Finding the strain along [110] under uniaxial stress that gives ZrTi2Pb3O9 (P4mm) a chosen volume per atom

At what strain along [110] under uniaxial stress does the volume per atom of ZrTi2Pb3O9 (P4mm) reach 14.212 Å³, within 0.020 Å³? Calculations with PBE in Quantum ESPRESSO answer this. Runs are possible only at 0, +1, +2 and +3 %.

We start at 0 % and get 14.412 Å³. The result is too high, and the first run sat at the edge of the range. So only one direction is left. Running +1 % gives 14.329 Å³. By a linear estimate, the target lies at about +2.4 %. The closest available setting is +2 %, and it gives 14.205 Å³. That is within the tolerance, so no further run is needed. Total: three runs.